## Search over share of In replaced by Al for the target formation energy of In2SbP (Cm)

Runs with PBE in VASP determine at which share of In replaced by Al the formation energy of In2SbP (Cm) equals -0.22 eV/atom, within 0.01 eV/atom. Our setup supports runs at 0, 25, 50, 75 and 100 % only.

The first run, at 100 %, gives -0.35 eV/atom. An extreme setting gives the first value, and that value is too low. The search therefore continues on the one remaining side with 75 %, which returns -0.28 eV/atom. From a linear estimate on the last two points, the target lies at about 54 %. The run at the nearest setting, 50 %, gives -0.22 eV/atom. That is within the tolerance, which ends the search after three runs.